The task is to find the pressure at which TaPbTe3 (P6_3/mmc) has a density of 9.190 g/cm³, to within 0.020 g/cm³. The answer is sought through PBEsol calculations in VASP 6.6.1. Runs can be performed only at 0, 1, 2 and 3 GPa.

The search begins at 0 GPa, which gives 8.860 g/cm³.

The value so far is too low. Since pressure raises the density, the next setting is 1 GPa, which gives 9.030 g/cm³.

From the last two runs, a linear estimate puts the target at about 1.9 GPa. At 2 GPa, the nearest setting to this, the result is 9.180 g/cm³.

The result meets the target within the tolerance, and the search stops here, after three runs.